**Finding an electron affinity match among films with (11-20) faces**

Goal: among 12 films with (11-20) faces, find one with an electron affinity of 3.477 eV, within 0.100 eV. Electron affinity is calculated one candidate at a time with AM05 in SIESTA. Geometry came from a prior r2SCAN relaxation.

For each candidate, band gap is already known from earlier calculations:

| candidate | crystal structure | film | band gap (eV) |
|---|---|---|---|
| LiNbO3(11-20) | R3c | 5.1 Å | 3.52 |
| CdPbTeS(11-20) | R3m | 4.2 Å | 1.76 |
| Al2InPN2(11-20) | P3m1 | 5.2 Å | 0.56 |
| Cd5SeS4(11-20) | R3m | 8.3 Å | 1.84 |
| MnZn4Se5(11-20) | R3m | 4.1 Å | 1.21 |
| WO3(11-20) | P6/mmm | 8.7 Å | 0.58 |
| CdSnPbTe3(11-20) | P3m1 | 4.4 Å | 0.94 |
| Ca2PI(11-20) | R-3m | 4.3 Å | 2.10 |
| LaLuO3(11-20) | P3m1 | 7.5 Å | 3.23 |
| Cd4TeS3(11-20) | R-3m | 3.9 Å | 1.27 |
| Zn2Cd3Se2S3(11-20) | R3m | 8.1 Å | 1.95 |
| Ti2Pt2SiGe(11-20) | R3m | 10.4 Å | 0.15 |

Guide for the selection: in earlier results for films with (11-20) faces, band gaps and electron affinities mostly move in opposite directions.

WO3(11-20) is run first and gives 6.151 eV. This is too high, so a crystal with a larger band gap comes next: Ca2PI(11-20), whose band gap is 2.10 eV. It gives 1.437 eV. Linear estimate: band gap near 1.44 eV. Cd4TeS3(11-20), at 1.27 eV, is nearest among those left and gives 3.895 eV. Result too high. Next candidate CdPbTeS(11-20), band gap 1.76 eV, larger than before. Result 3.281 eV. Search closed without a match. From the results so far and the selection rule, the wanted crystal should have a band gap between 1.27 eV and 1.76 eV, but none of the untried candidates falls in that range. Closest result: 3.281 eV for CdPbTeS(11-20).